On the choice of pressure for a specified maximum zone-centre phonon frequency without LO shift in TiC (rock salt)

This section determines, by calculation with PBEsol in Quantum ESPRESSO, the pressure that gives TiC (rock salt) a maximum zone-centre phonon frequency without LO shift of 568 cm⁻¹ to within 1 cm⁻¹. At settings other than 0, 2.5, 5 and 7.5 GPa, no runs could be done.

The search begins at 0 GPa, where the result is 541 cm⁻¹. Since the search began at an end of the range and the result there is too low, only one side of the range is left to examine. The calculation at 5 GPa gives 559 cm⁻¹. A straight line fitted through the two latest points meets the target near 7.5 GPa. The closest setting available, 7.5 GPa, yields 568 cm⁻¹. The result therefore agrees with the target of 568 cm⁻¹ within the tolerance, and no further run is needed.